Find the biaxial strain in the (0001) plane for which the volume per atom of CuSe (P6_3/mmc) is 19.51 Å³, to within 0.07 Å³. The volume per atom comes from LDA calculations in GPAW. The available settings are -2.4, -1.2, 0, +1.2 and +2.4 %. There are no runs at any other setting.

The first run is at +1.2 % and gives 19.19 Å³.

Current value: too low. The physics says that stretching a crystal usually gives it more volume, so the next setting is +2.4 %, and it yields 19.55 Å³.

This lies within the tolerance of the target, and the search is done.

If we interpolate between runs, the value 19.51 Å³ falls at about +2.27 %.